We're looking among 13 crystals of space group I-4m2 for one with a longitudinal speed of sound of 7.214 km/s, give or take 0.100 km/s. Each candidate is calculated with PBEsol in the unnamed code, one after the other.

We can start from what earlier calculations tell us, namely the volume per atom of each candidate:

| candidate | volume per atom (Å³) |
|---|---|
| SrZnCuGe2 | 18.680 |
| CaCoNiSi2 | 14.648 |
| AlGa2N3 | 11.071 |
| Al2CuAsS2 | 19.557 |
| HfTi2TaN4 | 10.171 |
| NbWO4 | 11.095 |
| ZnGaCuIr | 13.144 |
| Ga2AgAsSe2 | 23.826 |
| GaIn2As2N | 21.584 |
| NbAl2Ru | 14.962 |
| Mg2Cd3Se5 | 27.306 |
| BaMgAgGe2 | 22.867 |
| HfTaNb2C4 | 11.257 |

For crystals of space group I-4m2, the volume per atom and the longitudinal speed of sound have mostly moved in opposite directions in earlier results: a larger volume per atom, a lower longitudinal speed of sound. That tells us where to look next.

Let's begin with NbWO4. Its longitudinal speed of sound is 6.588 km/s. The result is below the target, so we pick a crystal with a smaller volume per atom, namely HfTi2TaN4 at 10.171 Å³, and get 7.260 km/s. This result falls within the tolerance, which makes this crystal the one being looked for.